Locating the strain along [110] under uniaxial stress at which Ge3Sn (P-4m2) attains a required mean nearest-neighbour distance

At which strain along [110] under uniaxial stress does the mean nearest-neighbour distance of Ge3Sn (P-4m2) come to 2.5575 Å within 0.0009 Å? This was determined from a series of PBE calculations performed with GPAW. Runs are available at -2.4, -1.2, 0, +1.2 and +2.4 % and at no other settings.

At 0 %, the calculated value is 2.5665 Å.

The current value is too high. As stretching a crystal usually moves its atoms apart, the appropriate next setting is -1.2 %, and this yields 2.5621 Å.

A straight line through the last two runs reaches the target at about -2.5 %. The nearest available setting is -2.4 %, which gives 2.5581 Å.

This lies within the tolerance, and the search ends here.

A full record of the runs, in the order in which they were made, is given below.

| strain (%) | mean nearest-neighbour distance (Å) |
|---|---|
| 0 | 2.5665 |
| -1.2 | 2.5621 |
| -2.4 | 2.5581 |